Sought: a crystal among 10 crystals of the CsCl type that contain platinum whose density of states near the Fermi level is 0.7 states/eV per atom, within 0.1 states/eV per atom. The density of states near the Fermi level is obtained with PBE in FLEUR, for one candidate at a time. Prior to these calculations, all structures were relaxed with PBEsol.

Known values of the mean atomic mass for the candidates are given in the following table.

| candidate | mean atomic mass (u) |
|---|---|
| CoPt | 127.01 |
| NiPt | 126.89 |
| ScPt | 120.02 |
| PtIr | 193.65 |
| HfPt | 186.79 |
| InPt | 154.95 |
| TiPt | 121.47 |
| FePt | 125.46 |
| AlPt | 111.03 |
| PtSi | 111.58 |

Among crystals of the CsCl type that contain platinum, a higher mean atomic mass has mostly been found together with a higher density of states near the Fermi level in earlier results, and the selection was guided accordingly. The calculation for the first candidate, NiPt, yields 1.6 states/eV per atom. With the result too high, PtSi is taken next, as its mean atomic mass of 111.58 u is lower. It gives 0.3 states/eV per atom. A straight line through the last two results puts the target at a mean atomic mass of about 116.29 u. Of the remaining candidates, ScPt comes closest with 120.02 u, and it gives 0.6 states/eV per atom. The target 0.7 states/eV per atom is thereby met, so this crystal was taken as the one looked for.